Of 11 films that contain cadmium, the one whose ionisation energy equals 6.8 eV to within 0.1 eV is to be identified. Calculations are done singly, with PBE0@PBE using GPAW. All calculations start from geometries relaxed with r2SCAN. From previous calculations, the following values of the band gap are known for the candidates.

| candidate | crystal structure | film | band gap (eV) |
|---|---|---|---|
| Cd4PbS5(010) | C2/m | 3.9 Å | 3.468 |
| CsCdBr3(10-10) | P6_3/mmc | 19.8 Å | 4.879 |
| BaCd2P2(10-11) | P-3m1 | 10.3 Å | 2.219 |
| Cd2TeSe(11-20) | P3m1 | 4.5 Å | 3.634 |
| CdSe(110) | zinc blende | 6.5 Å | 2.978 |
| CaCd2C3N6(010) | C2/m | 16.0 Å | 4.421 |
| Cd2Sn3O8(100) | C2/m | 10.6 Å | 4.031 |
| ZnCd2Te2Se(010) | Imm2 | 4.4 Å | 3.019 |
| ZnCdTe2(11-20) | P3m1 | 13.3 Å | 2.856 |
| CaCd2P2(11-20) | P-3m1 | 6.5 Å | 1.746 |
| Cd2HgTe2S(010) | Imm2 | 8.9 Å | 2.303 |

Previous results for films that contain cadmium point to a common tendency, namely that a larger band gap mostly accompanies a higher ionisation energy. This informs the choice.

First, ZnCd2Te2Se(010) was calculated, giving 6.1 eV.

The value lies below the target. The next calculation was for Cd2TeSe(11-20), which has a larger band gap (3.634 eV), and the result was 6.6 eV.

The straight line through the two latest results met the target at a band gap of about 3.880 eV, and Cd2Sn3O8(100), at 4.031 eV, was the nearest candidate left. It gave 8.0 eV.

The search ends here without a match. On the results so far and the rule that guided the search, the wanted crystal should have a band gap between 3.634 eV and 4.031 eV, yet none of the untried candidates falls in that range. The closest result was that of Cd2TeSe(11-20), at 6.6 eV.